We want to find the thickness of a film with (110) faces at which YPO4 (I4_1/amd) has a band gap of 6.81 eV, within 0.02 eV. The runs are done with PBE0 in the unnamed code. We did not relax the structures again, since they had already been relaxed with r2SCAN. Keep in mind that calculations are available only at 4.9, 7.3, 9.7 and 12.2 Å, so the answer has to be one of these settings.

We start at 12.2 Å and obtain 7.23 eV. Result of the first run, at an extreme setting: too high. Settings on one side are therefore excluded, and 9.7 Å is run next. It gives 7.17 eV.

Not far enough yet. A run further along, at 4.9 Å, yields 6.81 eV. This is within the tolerance, so the search stops here.